Crystals that contain silicon: screening for a target Young's modulus

The task is to find which of 12 crystals that contain silicon has a Young's modulus of 343.74 GPa, within 9.00 GPa. The Young's modulus is calculated for one candidate at a time with MACE-MPA-0 in MACE. From previous calculations, the following values of the volume per atom are known for the candidates.

```
candidate	volume per atom (Å³)
TiTaZnSi (Fmmm)	15.2
Si2Ge3Pb (Cm)	24.6
PdPtSi4 (Fdd2)	16.2
Ni3IrSi8 (Cmmm)	14.0
YNbSi4 (I4/mmm)	18.8
SiGe3C4 (Pm-3m)	10.4
NiPdPt2Si2 (P-4m2)	14.9
Si3GeO8 (Cmmm)	8.5
Zr2TiNbSi8 (Pmm2)	15.7
Nb3W2Si3 (P6_3/mcm)	15.6
CoNi3SiGe3 (Pm)	13.1
CaZrNi6Si4 (P6/mmm)	13.6
```

In earlier work on crystals that contain silicon, crystals with a larger volume per atom have mostly shown a lower Young's modulus. The next candidate is chosen with this in mind.

The first calculation, for Nb3W2Si3, yielded 236.60 GPa.

The value lies below the target. The next calculation was for SiGe3C4, which has a smaller volume per atom (10.4 Å³), and the result was 289.84 GPa.

Too low. Following the rule of thumb, Si3GeO8 was chosen next for its smaller volume per atom of 8.5 Å³, and it gave 444.20 GPa.

The search ends here without a match. On the results so far and the rule that guided the search, the wanted crystal should have a volume per atom between 8.5 Å³ and 10.4 Å³, yet none of the untried candidates falls in that range. The closest result was that of SiGe3C4, at 289.84 GPa.